## Finding a crystal with a target transverse speed of sound among crystals of space group Fm-3m

This search runs through 15 crystals of space group Fm-3m, one PET-OMat-S calculation in UPET at a time, until a transverse speed of sound of 1.95 km/s, within 0.10 km/s, turns up. Each candidate's mean nearest-neighbour distance comes from earlier calculations and appears in the table below.

<table>
<tr><th>candidate</th><th>mean nearest-neighbour distance (Å)</th></tr>
<tr><td>SrRu2PbO6</td><td>2.155</td></tr>
<tr><td>LaAl2FeO6</td><td>2.030</td></tr>
<tr><td>Tl2SiF6</td><td>2.027</td></tr>
<tr><td>Cr3Si</td><td>2.483</td></tr>
<tr><td>Cs2AgSbBr6</td><td>3.070</td></tr>
<tr><td>Ta3Fe</td><td>2.759</td></tr>
<tr><td>Cs2CuPbBr6</td><td>2.920</td></tr>
<tr><td>La2AlFeO6</td><td>2.059</td></tr>
<tr><td>K2ReI6</td><td>3.040</td></tr>
<tr><td>Cs2NaBiF6</td><td>2.500</td></tr>
<tr><td>Rb2PtCl6</td><td>2.631</td></tr>
<tr><td>K2PtCl6</td><td>2.610</td></tr>
<tr><td>Cs2PtCl6</td><td>2.662</td></tr>
<tr><td>BaLaNi2S6</td><td>2.492</td></tr>
<tr><td>FeW3</td><td>2.679</td></tr>
</table>

In earlier results for crystals of space group Fm-3m, candidates whose mean nearest-neighbour distance is larger mostly have a transverse speed of sound that is lower. This guides which one the search tries. For FeW3, the first candidate, the calculation returns 2.18 km/s. That is too high, so we pick a crystal with a larger mean nearest-neighbour distance: Ta3Fe, with 2.759 Å. It gives 2.01 km/s. That matches the target of 1.95 km/s, and the search ends after two runs.